### Finding the pressure that gives MgZnGeSnO6 (R3) a chosen band gap

This search looks for the pressure that gives MgZnGeSnO6 (R3) a band gap of 2.69 eV. The tolerance is 0.01 eV. Each run uses RPBE in SIESTA. Before these calculations, the structures had been relaxed with PBEsol. The search is limited to 0, 2, 4 and 6 GPa. Runs cannot be made at any other setting.

The search starts at 6 GPa. The result is 2.75 eV.

No setting lies past the one used first. That first value was too high. The search can therefore move in one direction only. It moves to 4 GPa, which gives 2.69 eV.

This is within the tolerance. The search ends.